Target volume per atom search in crystals of space group R-3m

Using VASP with PBE, candidates from 11 crystals of space group R-3m are calculated one by one until one has a volume per atom of 19.15 Å³ within 0.60 Å³. For guidance, the known mean atomic mass of each candidate appears in the following table.

\begin{tabular}{lr}
\hline
candidate & mean atomic mass (u) \\
\hline
Zr2C & 64.8 \\
GeBr4 & 78.4 \\
LiRhSb2 & 88.3 \\
AlAu & 112.0 \\
ReB6 & 35.9 \\
CaNb & 66.5 \\
Al3Si2F & 26.0 \\
Ga2SnO2 & 58.0 \\
Ge2As & 73.4 \\
Sc3BP2 & 34.6 \\
Mn3B4 & 29.7 \\
\hline
\end{tabular}

Among crystals of space group R-3m, earlier results show that a higher mean atomic mass mostly goes with a larger volume per atom, and the choice follows this. First up: Sc3BP2, with a volume per atom of 17.26 Å³. Too low. Turning to a higher mean atomic mass, the next candidate is Ga2SnO2 (58.0 u), which gives 18.51 Å³. Drawing a straight line through the last two points suggests a mean atomic mass of roughly 70.0 u, so Ge2As (73.4 u) is next. It gives 19.48 Å³. With a result matching 19.15 Å³, this crystal is the one looked for. It took three runs.